Task: find the pressure at which P3N5 (Imm2) has an electronic permittivity of 5.49 (tolerance 0.01). Method: PBEsol, in VASP. The admissible settings are 0, 2, 4 and 6 GPa, and no others.

First result, at 0 GPa, is 5.32. The starting setting was at one end of the range, and it fell short. Hence only settings on the opposite side are left, and 4 GPa is tried next, giving 5.43.

By a straight line through the last two points, the target lies at about 6.2 GPa. Next run at 6 GPa, the nearest possible setting, gives 5.48. The target is 5.49, and this result is within the tolerance. Total: three runs.